This search looks for a mean nearest-neighbour distance of 2.83 Å, within 0.03 Å, among 10 crystals of two elements. Each candidate is calculated in turn with AM05+SOC in VASP 6.6.1.

We list the candidates together with their known mean atomic masses.

| candidate | mean atomic mass (u) |
|---|---|
| InN (zinc blende) | 64 |
| CdTe (zinc blende) | 120 |
| SnO2 (fluorite) | 50 |
| Sn7C (P-43m) | 105 |
| NaIn (Fd-3m) | 69 |
| Ta3Nb (Fm-3m) | 159 |
| TiS (NiAs type) | 40 |
| AlPt (CsCl type) | 111 |
| Ta3Ru (Fm-3m) | 161 |
| SnC (zinc blende) | 65 |

The choice of candidates follows a trend in earlier results for crystals of two elements. There, a higher mean atomic mass mostly comes with a larger mean nearest-neighbour distance.

SnC is calculated first. The result is 2.19 Å. The result undershoots. A higher mean atomic mass should help, so we take Ta3Nb (159 u). It returns 2.84 Å. This crystal is therefore the one sought, and the search ends.